The task is to find the thickness of a film with (100) faces at which Ti2N (rutile) has a surface energy of 2.768 J/m², to within 0.004 J/m², using calculations with PBE in VASP. You are limited to the settings 5, 7.4, 9.9 and 12.4 Å, and no runs can be made at values in between.

At 7.4 Å, where we start, the calculation gives 2.704 J/m². This is too low, and from a single run we cannot tell which way to go, so we make a second run at 5 Å. It gives 2.615 J/m².

Because the result moved away from the target, we switch to the opposite side and run at 9.9 Å, which gives 2.756 J/m². We are closer now, but not yet there, so we continue in the same direction to 12.4 Å and obtain 2.766 J/m². That is close enough to the target of 2.768 J/m², and the search stops after four runs.